The aim here is to find which of 12 crystals that contain lead has a maximum zone-centre phonon frequency without LO shift of 228 cm⁻¹ within 20 cm⁻¹, calculating the maximum zone-centre phonon frequency without LO shift with MACE-MPA-0 in MACE for one candidate at a time.

The following table gathers the volume per atom of the candidates, taken from earlier calculations.

```
candidate,volume per atom (Å³)
Zn4PbSeS4 (R3m),23.445
Ta2AlRuPb4O12 (I4/mmm),13.020
ZrAl2PbO6 (P4/mmm),10.551
TiSiPb2O6 (Fm-3m),11.557
ZrSnPb2O6 (Fm-3m),14.422
ZrRuPb2O6 (Fm-3m),13.753
Sn2Pb3SeS4 (Cm),26.937
Si3GePb2 (F222),22.363
Sn3Pb2C5 (C2),17.090
Pb2SeS (Pmmn),28.761
Si4GePbN8 (Pm),12.005
Mg4SiPb (R3m),24.151
```

Among crystals that contain lead, a larger volume per atom has mostly gone along with a lower maximum zone-centre phonon frequency without LO shift in earlier results, which served as a guide in this search. ZrSnPb2O6 is taken first, and its maximum zone-centre phonon frequency without LO shift comes to 757 cm⁻¹. Being too high, the result leads to Sn2Pb3SeS4, a candidate with a larger volume per atom of 26.937 Å³. Its calculation gives 238 cm⁻¹. The value is close enough to 228 cm⁻¹ to identify this crystal as the one sought, after two runs.